The task is to find, among 12 crystals of space group P3m1 that contain antimony, one with a Debye temperature within 6 K of 216 K. Each candidate requires a separate PET-MAD-S 1.6 calculation in UPET.

Values of mean nearest-neighbour distance for the candidates, from earlier calculations:

| candidate | mean nearest-neighbour distance (Å) |
|---|---|
| Al3SbAsP | 2.4558 |
| Ga4Sb2AsP | 2.4905 |
| GaInSb2 | 2.7060 |
| Al3In3Sb4P2 | 2.5730 |
| Al2GaSb3 | 2.6688 |
| AlGa3In2Sb6 | 2.6879 |
| B4Sb2AsP | 2.1043 |
| CuAuSnSb | 2.6957 |
| InBSbP | 2.1935 |
| AgPdSnSb | 2.7462 |
| AlIn2Sb2P | 2.6457 |
| Ga6SbAs3N2 | 2.2205 |

The choice is guided by earlier results for crystals of space group P3m1 that contain antimony, in which a larger mean nearest-neighbour distance was mostly accompanied by a lower Debye temperature. AlIn2Sb2P is calculated first. Its Debye temperature is 233 K. Too high. Next: AlGa3In2Sb6, with a larger mean nearest-neighbour distance (2.6879 Å). Result: 226 K. The value is above the target, which calls for a larger mean nearest-neighbour distance. GaInSb2, at 2.7060 Å, gives 220 K. GaInSb2 meets the target with 220 K.